**Finding the biaxial strain in the (0001) plane that gives Mg2Zn3Cd2O7 (R3m) a chosen band gap**

Using SIESTA 5.4.2 with BLYP+D3, we search for the biaxial strain in the (0001) plane at which Mg2Zn3Cd2O7 (R3m) reaches a band gap of 0.332 eV, within 0.008 eV. Calculations are available only at the following settings: -1.2, 0, +1.2 and +2.4 %.

The search begins at 0 %, where the result is 0.230 eV. Too low, then. One result alone does not show the direction, so the next run is at +1.2 %. The result is 0.285 eV. Taking the last two runs and joining them with a straight line, we expect the target at roughly +2.2 %. The closest available setting, +2.4 %, gives 0.332 eV. This lies close enough to the target, and we stop here.